## Search over share of Al replaced by In for a target bulk modulus of AlP (zinc blende)

The question addressed is at which share of Al replaced by In the bulk modulus of AlP (zinc blende) reaches 87 GPa, within 1 GPa. This is answered by PBEsol calculations in GPAW. Runs are possible at 0, 25, 50, 75 and 100 % and at no other settings.

A first run was made at 25 %, giving 82 GPa.
As the value is too low and the direction could not yet be judged, a second run was carried out at 0 %. A value of 87 GPa was obtained.
A value of 87 GPa, obtained at 0 %, meets the target of 87 GPa, so no further runs were needed after two runs.